Sought here is the biaxial strain in the (001) plane that gives CsRbSr2Cl6 (Amm2) a strain normal to the plane of 0.73 % within 0.10 %. The values come from PBE in GPAW. At settings other than -1, -0.5, +0.5 and +1 %, no runs can be done.

At +1 %, the first run gives -1.38 %. It is known that a crystal that is stretched in a plane usually gets thinner across it. With the current value too low, that points to +0.5 %, and the run there gives -0.69 %. Drawing a straight line through the last two points puts the target near -0.53 %, so -0.5 % comes next and gives 0.67 %. The target of 0.73 % is met within the tolerance, and the search is complete after three runs.

Each run named in the text is listed here, earliest first.

```
strain (%),normal strain (%)
1,-1.38
0.5,-0.69
-0.5,0.67
```